**Searching crystals that contain oxygen for a target effective electron mass**

The search asks which of 13 crystals that contain oxygen has an effective electron mass of 1.18 mₑ, within 0.03 mₑ. The effective electron mass is calculated with LDA in FLEUR, one candidate at a time. The calculations start from crystal structures that had previously been relaxed with r2SCAN. Earlier calculations give the band gap of each candidate, and these values are listed in the following table.

<table>
<tr><th>candidate</th><th>band gap (eV)</th></tr>
<tr><td>Sr3ZnO4 (Cmmm)</td><td>1.80</td></tr>
<tr><td>LiYO2 (P6_3/mmc)</td><td>3.30</td></tr>
<tr><td>KLaHf2O6 (P4/mmm)</td><td>3.39</td></tr>
<tr><td>MgZn4O5 (R-3m)</td><td>1.40</td></tr>
<tr><td>LaYAl2O6 (R32)</td><td>4.39</td></tr>
<tr><td>BaO (rock salt)</td><td>1.91</td></tr>
<tr><td>CaHfO3 (cubic perovskite)</td><td>3.58</td></tr>
<tr><td>Mg4ZnHgO6 (P-3m1)</td><td>1.19</td></tr>
<tr><td>ZrO2 (fluorite)</td><td>3.24</td></tr>
<tr><td>Hf3SnO8 (Pm-3m)</td><td>0.30</td></tr>
<tr><td>SrTiAl2O6 (P4/mmm)</td><td>0.36</td></tr>
<tr><td>ZrSnO3 (P4mm)</td><td>1.31</td></tr>
<tr><td>La2YAl3O9 (P-3m1)</td><td>3.17</td></tr>
</table>

For crystals that contain oxygen, earlier results show that the band gap and the effective electron mass mostly rise together, with a larger band gap usually meaning a larger effective electron mass. This pattern guided which candidates were tried. Calculating MgZn4O5 first yields an effective electron mass of 0.22 mₑ. Being below the target, this calls for a larger band gap. The next candidate is therefore LaYAl2O6, whose band gap of 4.39 eV leads to 1.20 mₑ. This crystal is therefore the one the search was looking for, found after two runs.